# Finding the thickness of a film with (110) faces that gives ZnSe (zinc blende) a target electron affinity

At which thickness of a film with (110) faces does the electron affinity of ZnSe (zinc blende) reach 3.96 eV, within 0.03 eV? We answer this with PBEsol calculations in VASP. Keep in mind that runs are possible only at 4, 8, 12 and 15.9 Å.

The starting run at 4 Å comes out at 3.36 eV. The first run used a setting at one end of the range, and its value came out too low. That leaves only settings on one side, so the next run uses 8 Å, which gives 3.80 eV. Right direction, not yet far enough. Going on to 12 Å gives 3.96 eV. That is within the tolerance, and the search ends here.